Calculations with r2SCAN in VASP 6.6.1 were used to determine the biaxial strain in the (001) plane at which Mg3BN3 (P4/mmm) attains a band gap of 0.829 eV, within 0.020 eV. Only the settings -3, -2, -1 and 0 % are accessible in the present set of runs.

Our initial setting of 0 % gives 0.633 eV. -1 % was tried next, because the first run, made at the end of the range of settings, gave a value that was too low and left candidates on one side only. It gave 0.733 eV. Linear estimation from the last two results places the target near -2.0 %, so we ran -2 %, which yields 0.834 eV. The result agrees with the target of 0.829 eV within the tolerance, so the search stopped here.